The question here is at which biaxial strain in its plane the band gap of InSe (single layer) reaches 1.08 eV, within 0.03 eV. It is answered with LDA calculations in PySCF. The crystal structures used here had been relaxed beforehand with PBE. For this question the available runs cover -1.5, -0.75, 0, +0.75 and +1.5 % only.

The search begins at −1.5 %, where the result is 1.47 eV. Too high at the extreme setting, so the next run moves inward. At −0.75 % the result is 1.34 eV.

A linear estimate from the last two results puts the target near +0.75 %, so the next run is at +0.75 %, the closest setting available, and gives 1.08 eV. This meets the target of 1.08 eV within the tolerance, and the search is complete.